## Setting the strain normal to the plane of BaO2 (I4/mmm): a search over biaxial strain in the (001) plane

Search over biaxial strain in the (001) plane for BaO2 (I4/mmm). Goal: strain normal to the plane -0.643 % ± 0.100 %. Each run uses r2SCAN in VASP. The available settings are limited to -2.4, -1.2, +1.2 and +2.4 %.

First run, at -1.2 %: 0.592 %. A crystal that is stretched in a plane usually gets thinner across it. With the value too high, the next run uses +2.4 % and gives -1.138 %. From a straight line through the two latest results, the target is expected near +1.4 %. At +1.2 %, the nearest setting available, the result is -0.574 %. This is within tolerance. The search ends.